## Selection among crystals of space group P3m1 by density

We search 12 crystals of space group P3m1 for a density of 6.481 g/cm³, allowing a tolerance of 0.100 g/cm³. Each candidate is treated individually with VASP 6.6.1 at the PBE+D3(BJ) level. Known values of mean atomic mass for the candidates are given below.

```
candidate    mean atomic mass (u)
TiSnTeS3                    65.06
Nb3WSeS7                    63.83
TiMoTe2S2                   77.19
TiSn2Se4S2                  73.92
ZrNb4TeSe9                  86.75
Zr4SeS7                     55.69
SnPbP2                      96.96
Mo2TeS3                     69.28
NbWTe2S2                    99.34
ZrHf2Te3Se3                118.66
NbAsBr                      82.58
In2AgAu2                   146.29
```

The choice of the next candidate is informed by earlier results for crystals of space group P3m1, in which the density tends to be higher where the mean atomic mass is higher.

The initial candidate, Zr4SeS7, returns a density of 4.183 g/cm³. With the result too low, ZrNb4TeSe9 is selected for its higher mean atomic mass (86.75 u). Its calculated value is 6.646 g/cm³. A linear estimate from the two most recent results suggests a mean atomic mass of approximately 84.67 u. The nearest remaining candidate is NbAsBr, with 82.58 u, which yields 6.497 g/cm³. Its result meets the target of 6.481 g/cm³, so this is the crystal that was looked for.